Which of 11 crystals of space group Cm that contain sulfur has a band gap of 0.434 eV, to within 0.090 eV? We calculate the band gap one candidate at a time with r2SCAN in GPAW 26.7.0.

The known mean atomic mass of each candidate is given in the following table.

```
candidate    mean atomic mass (u)
Cd5SeS4                     76.93
Na4Se5S                     51.89
Zn2Hg3Se2S3                 98.67
Hf2Sn2S5O3                  66.89
Mg4Te3S                     64.01
Hf2Sn2TeS7                  78.87
Hg2SeS                     128.05
Mg3HgSe2S2                  61.95
Zr3Hf3SN6O2                 63.82
Sn4TeSe2S5                  76.72
CaMg2CdS4                   41.17
```

Earlier results for crystals of space group Cm that contain sulfur show that those with a higher mean atomic mass mostly have a smaller band gap. This guides the choice of candidates. First we calculate Mg4Te3S and obtain 2.483 eV. This is too high, so we go to a crystal with a higher mean atomic mass: Hg2SeS, whose mean atomic mass is 128.05 u. It gives 0.000 eV. This is too low, so we go to a crystal with a lower mean atomic mass: Zn2Hg3Se2S3, whose mean atomic mass is 98.67 u. It gives 0.444 eV. So this is the crystal that matches the target of 0.434 eV, and the search ends.